This search looks among 10 crystals that contain gallium for a formation energy of −0.5525 eV/atom, within 0.0200 eV/atom, calculating one candidate at a time with PET-OMat-S in UPET. For the candidates, earlier calculations provide the mean nearest-neighbour distance listed here.

| candidate | structure | mean nearest-neighbour distance (Å) |
|---|---|---|
| Al2Ga3P5 | Cm | 2.38 |
| TiGaNiRu | P4mm | 2.58 |
| Nb4AlGaC2 | P-6m2 | 2.36 |
| Sc2NbVGa4Sb4 | C222 | 2.80 |
| Ga4CdAu | Pmn2_1 | 2.69 |
| AlGa5Sb5As | Pmm2 | 2.65 |
| Ga6CoCu | P-6m2 | 2.54 |
| Zn4GaNi5 | P4/m | 2.49 |
| Ga3In4AsP6 | R3m | 2.48 |
| Y3Sc2Ga3N8 | Cm | 2.06 |

In earlier results for crystals that contain gallium, crystals with a larger mean nearest-neighbour distance mostly show a higher formation energy, and the candidates are chosen accordingly. The first candidate is Zn4GaNi5, with a formation energy of −0.2761 eV/atom. Since the result is too high, Nb4AlGaC2 is chosen for its smaller mean nearest-neighbour distance (2.36 Å). It gives −0.5420 eV/atom. With the target of −0.5525 eV/atom met within the tolerance, this crystal is the one that was looked for.